Searching films that contain carbon for a given work function

Among 15 films that contain carbon, I searched for a work function of 3.882 eV within 0.060 eV, running PBEsol in VASP 6.6.1 for one candidate at a time.

For reference, here is the mean nearest-neighbour distance of every candidate, taken from earlier calculations:

```
candidate      crystal structure    film  mean nearest-neighbour distance (Å)
Zr2InC(11-20)           P6_3/mmc   8.3 Å                               2.4069
WSiC2(11-20)                 R3m   4.6 Å                               1.8682
Nb2CN(001)                  Pmmn  18.8 Å                               2.1627
HfNbCN(11-20)               P3m1   9.3 Å                               2.1376
Ti2AlC(11-20)           P6_3/mmc   7.6 Å                               2.2076
TiTaCN(11-20)                R3m   6.1 Å                               2.0501
Ta2NbC3(001)                Cmcm   6.7 Å                               2.1483
MgBC(11-20)                P-6m2   4.3 Å                               1.8322
ZrAlC2(110)               P4/mmm   4.6 Å                               2.1535
TiTaC2(110)               P4/mmm   4.4 Å                               2.1350
HfC(110)             zinc blende   5.3 Å                               2.1021
SiC(100)                    Ama2   7.2 Å                               1.7192
TaNbCN(11-20)               P3m1   7.4 Å                               2.1252
Al2CS(11-20)                 R3m  10.2 Å                               1.9655
Si5Ge3C2(100)              I-4m2   7.2 Å                               2.1306
```

Among films that contain carbon, a larger mean nearest-neighbour distance has mostly gone with a smaller work function in earlier results, so the search uses that.

The calculated work function of TiTaC2(110), the first candidate, is 3.658 eV. That is below target. Next is HfC(110), with a smaller mean nearest-neighbour distance of 2.1021 Å. Result: 3.447 eV. Contrary to the rule of thumb, HfC(110) lands further from the target, so more than mean nearest-neighbour distance matters. Since the value is too low, a smaller mean nearest-neighbour distance is needed. Al2CS(11-20), with 1.9655 Å, gives 4.065 eV. A linear estimate through the last two runs gives about 2.0059 Å in mean nearest-neighbour distance. The closest candidate not yet run is TiTaCN(11-20), at 2.0501 Å. It gives 3.909 eV. That is close enough to 3.882 eV to be within the tolerance, so this crystal is the one sought.